The target is a density of 8.837 g/cm³ for RuSi (CsCl type), to within 0.020 g/cm³. Runs with r2SCAN in VASP 6.6.1 at different values of the pressure are used to locate it. Only the settings 0, 3, 6 and 12 GPa were available for the runs.

A first calculation at 0 GPa gives a value of 8.653 g/cm³. With the value too low, the choice of the next setting follows from the fact that pressure raises the density. Accordingly, 3 GPa is tried next, and it yields 8.743 g/cm³. Based on a linear estimate through the last two runs, the target should lie at about 6.1 GPa. At 6 GPa, the nearest available setting, the result is 8.830 g/cm³. This is within the tolerance of the target, so the search ends here.